The aim was to find the biaxial strain in the (001) plane at which the maximum zone-centre phonon frequency without LO shift of AlGa2As3 (Imm2) reached 366.79 cm⁻¹, within 1.00 cm⁻¹. This was determined by calculations with PBEsol in GPAW 26.7.0. Runs were possible only at the following settings: -2, -1, 0, +1 and +2 %.

Starting at -1 %, the calculation gave a value of 364.15 cm⁻¹.

The value was below the target. To establish the direction of change, a second run was made at +1 %, and it gave 351.42 cm⁻¹.

As the last step led away from the target, the next calculation was carried out at -2 %, yielding 370.58 cm⁻¹.

Although the settings -2 % and -1 % were neighbours whose results enclosed the target of 366.79 cm⁻¹, neither result fell within the tolerance. The nearest value, 364.15 cm⁻¹, came from -1 %. A linear estimate between the two put the target at about -1.4 %.